At which biaxial strain in the (0001) plane does the density of NbWSe3S (P3m1) equal 7.14 g/cm³, within 0.02 g/cm³? The question is answered by r2SCAN+D3(BJ) calculations in VASP. The admissible settings for a run are limited to -1, 0, +1 and +2 %.

A first calculation at 0 % gives a value of 7.33 g/cm³.

At this stage the result was too high. It is known that stretching a crystal usually lowers its density. Accordingly, the search moved to +1 %, where the calculated value was 7.21 g/cm³.

A straight line through the last two runs reaches the target at about +1.6 %. The nearest available setting, +2 %, gives 7.09 g/cm³.

No available setting met the tolerance. The target of 7.14 g/cm³ lies between the results for the neighbouring settings +1 % and +2 %, but neither falls within the tolerance. The closer of the two is +2 %, with 7.09 g/cm³. Linear interpolation between the two results places the target at about +1.6 %.